Which of 9 crystals that contain phosphorus has a density of 4.41 g/cm³, within 0.10 g/cm³? The density is calculated with rSCAN in VASP, one candidate at a time.

Known for all candidates is the mean atomic mass, listed here:

| candidate | mean atomic mass (u) |
|---|---|
| InP (wurtzite) | 72.90 |
| In2B3Sb4P (R3m) | 78.01 |
| TaNb3P4 (Pmmm) | 72.95 |
| In4As3P (Cm) | 89.38 |
| BP (zinc blende) | 20.89 |
| In3As2P (P3m1) | 87.55 |
| Sc2PBr (P4/mmm) | 50.20 |
| Ag6AsPS6 (R3) | 67.53 |
| MgBe2P2 (P-3m1) | 20.86 |

Among crystals that contain phosphorus, a higher mean atomic mass mostly goes with a higher density, according to earlier results. The choice of candidate follows this.

Calculated first, In4As3P gives a density of 5.35 g/cm³. Too high, so the search moves to a lower mean atomic mass. TaNb3P4, at 72.95 u, gives 7.50 g/cm³. TaNb3P4 goes the wrong way, which shows that mean atomic mass is not all that matters. The search continues from here. Since the value is too high, MgBe2P2 follows, with its lower mean atomic mass of 20.86 u. The result is 2.44 g/cm³. Since the value is too low, Sc2PBr follows, with its higher mean atomic mass of 50.20 u. The result is 4.45 g/cm³. It is therefore the crystal that was sought, and no further candidates need checking.